The aim was to find the thickness of a film with (11-20) faces at which Li2HCl (R-3m) has a minimum direct gap of 4.16 eV, to within 0.02 eV, using r2SCAN calculations in VASP 6.6.1. The available runs are restricted to 5, 8.3, 11.6 and 15 Å, and intermediate settings were not computed.

We started at 15 Å, which gives 4.43 eV.
With the first run at an extreme setting giving too high a value, there was only one way to go, and 8.3 Å was run next, giving 4.17 eV.
With this the target of 4.16 eV is met within the tolerance, and the search is complete.